The task is to pick out, from 11 crystals that contain gallium, a crystal whose formation energy is -0.89 eV/atom within 0.03 eV/atom. Candidates are run one after another with PET-MAD-S 1.6 in UPET 0.3.1.

Table of volumes per atom for the candidates, taken from earlier calculations:

| candidate | structure | volume per atom (Å³) |
|---|---|---|
| Al5Ga2AsN8 | P-42m | 11.10 |
| Ga2In2SbP3 | Fmm2 | 24.86 |
| GaInSbP | Pmm2 | 27.12 |
| AlGa4P4N | Cm | 18.15 |
| AlGaPN | Pm | 15.21 |
| GaSn2 | P2 | 24.63 |
| Ga5As2P2N | R3m | 19.33 |
| Al2GaBSb4 | Cm | 26.16 |
| AlGa4N5 | I-4m2 | 11.18 |
| Ga2In2SeS3 | Pm | 23.89 |
| Ga4In4Sb7As | Pm | 31.16 |

For crystals that contain gallium, a larger volume per atom has mostly gone with a higher formation energy in earlier results. This guides the choice here.

1. Run 1: Ga2In2SbP3, with a formation energy of -0.33 eV/atom.
2. Going to a smaller volume per atom because the value is too high: AlGa4N5, volume per atom 11.18 Å³, result -0.87 eV/atom.

Match found: this is the crystal that was looked for. Search closed.